## Share of Sr replaced by Ba and the volume per atom of Sr3CdFe2O6 (C2/m): locating a target value

Find the share of Sr replaced by Ba for which the volume per atom of Sr3CdFe2O6 (C2/m) equals 15.83 Å³, within 0.09 Å³. The calculations use vdW-DF-cx and run in SIESTA 5.4.2. The allowed settings are 0, 33.3, 66.7 and 100 %. We cannot run a calculation at any other setting.

At 66.7 %, the first calculation gives 15.18 Å³. We are too low, but one run cannot show the way. The next run is at 33.3 %. It gives 14.54 Å³. The direction was wrong. A run on the other side, at 100 %, gives 15.79 Å³. This value is close enough to the target of 15.83 Å³. The search stops here.

All runs so far are collected in the following table, in order.

| share replaced (%) | volume per atom (Å³) |
|---|---|
| 66.7 | 15.18 |
| 33.3 | 14.54 |
| 100 | 15.79 |